Using r2SCAN in VASP, I look for the biaxial strain in the (001) plane at which Ti3VO8 (Cm) reaches a mean nearest-neighbour distance of 1.8236 Å, within 0.0010 Å. I can run calculations only at the following settings: -3, -2, -1 and 0 %.

My first run is at -1 %. It gives 1.8305 Å. The value so far is too high. Since stretching a crystal usually moves its atoms apart, I moved to -3 %, which gives 1.8179 Å. The linear estimate from the last two runs is about -2.1 %. I run the closest setting, -2 %, and get 1.8237 Å. The value is close enough to 1.8236 Å, so I end the search after three runs.